### The mean nearest-neighbour distance across crystals of four elements and the crystal closest to a target

We search 9 crystals of four elements for a mean nearest-neighbour distance of 1.8091 Å, within 0.0400 Å, calculating one candidate after another with PET-OMat-S in UPET. The mean atomic mass of each candidate is already known and listed here.

```json
[
  {"candidate": "YAlB2N4", "structure": "P3m1", "mean atomic mass (u)": 24.19},
  {"candidate": "BaY2PtO5", "structure": "Immm", "mean atomic mass (u)": 65.58},
  {"candidate": "Cu2PtWO6", "structure": "R-3", "mean atomic mass (u)": 60.20},
  {"candidate": "CoNiC2O6", "structure": "R-3", "mean atomic mass (u)": 23.76},
  {"candidate": "MnFeC2O6", "structure": "R-3", "mean atomic mass (u)": 23.08},
  {"candidate": "FeCo3Ni3Ru", "structure": "P-4m2", "mean atomic mass (u)": 63.72},
  {"candidate": "NaLaAsI", "structure": "P4/mmm", "mean atomic mass (u)": 90.93},
  {"candidate": "Co2Ni2Si7Sn", "structure": "Fmm2", "mean atomic mass (u)": 45.88},
  {"candidate": "LiZnAsO4", "structure": "I-4", "mean atomic mass (u)": 30.18}
]
```

The choice follows a trend seen for crystals of four elements. Earlier results show that a higher mean atomic mass mostly comes with a larger mean nearest-neighbour distance.

First up is CoNiC2O6, which gives 1.4613 Å. The result falls short, so we pick Co2Ni2Si7Sn, whose mean atomic mass is higher at 45.88 u. We get 2.3214 Å. Drawing a line through the last two points, the target sits near a mean atomic mass of 32.70 u. LiZnAsO4 comes closest with 30.18 u and gives 1.8070 Å. That matches the target 1.8091 Å within the tolerance, so this is the crystal we wanted.